The aim is to find the biaxial strain in the (100) plane at which the volume per atom of Ni2Cu3 (C2/m) reaches 11.494 Å³, within 0.010 Å³. Calculations with PBE in SIESTA are used. Calculations are available only at -0.75, 0, +0.75 and +1.5 %.

At 0 %, the first run yields 11.410 Å³. Because stretching a crystal usually gives it more volume, a value that is too low points to the next setting, +1.5 %. It gives 11.584 Å³.

By linear estimate from the last two runs, the target lies at about +0.72 %. The run at +0.75 %, the nearest setting available, gives 11.498 Å³. This lies within the tolerance, and the search is complete.

The table lists every run above in the order carried out.

| strain (%) | volume per atom (Å³) |
|---|---|
| 0 | 11.410 |
| 1.5 | 11.584 |
| 0.75 | 11.498 |